### Candidates among crystals that contain niobium for a required formation energy

The question is which of 13 crystals that contain niobium has a formation energy of −2.4869 eV/atom, within 0.1000 eV/atom. Candidates were calculated one after another with PBEsol using CP2K 2026.2. The following table gives the mean nearest-neighbour distance of the candidates, taken from earlier calculations.

<table>
<tr><th>candidate</th><th>structure</th><th>mean nearest-neighbour distance (Å)</th></tr>
<tr><td>NbO2</td><td>I4_1/amd</td><td>2.0104</td></tr>
<tr><td>NbWSi3Ge</td><td>Cm</td><td>2.6422</td></tr>
<tr><td>La3YTa2Nb2O16</td><td>C2</td><td>1.9725</td></tr>
<tr><td>NbCo2Pt</td><td>P4/mmm</td><td>2.6109</td></tr>
<tr><td>Sr2HfNbO6</td><td>P2_1/c</td><td>2.1496</td></tr>
<tr><td>Nb6AlSb</td><td>Pm-3</td><td>2.6390</td></tr>
<tr><td>NbAlO4</td><td>P-4m2</td><td>1.9118</td></tr>
<tr><td>HfNb3Si4</td><td>Pmmn</td><td>2.6065</td></tr>
<tr><td>SrNb2SnO6</td><td>P4/mmm</td><td>2.1886</td></tr>
<tr><td>ScNbPb2O6</td><td>P4/mmm</td><td>2.1462</td></tr>
<tr><td>Nb2W3</td><td>Fmmm</td><td>2.7359</td></tr>
<tr><td>TiNb7N8</td><td>Pmmm</td><td>2.1664</td></tr>
<tr><td>Hf2Nb</td><td>P-3m1</td><td>2.9099</td></tr>
</table>

In the search, use was made of the tendency, seen in earlier results for crystals that contain niobium, of a larger mean nearest-neighbour distance to go mostly with a higher formation energy.

1. A value of −0.0537 eV/atom was obtained for the first candidate, Nb2W3.
2. This result is too high, so a candidate with a smaller mean nearest-neighbour distance was taken next: ScNbPb2O6, with a mean nearest-neighbour distance of 2.1462 Å. It gave −2.3114 eV/atom.
3. As the value exceeded the target, NbO2, whose mean nearest-neighbour distance is smaller at 2.0104 Å, was calculated next and gave −2.5550 eV/atom.

Since the result corresponds to the target of −2.4869 eV/atom, this crystal was taken as the one sought.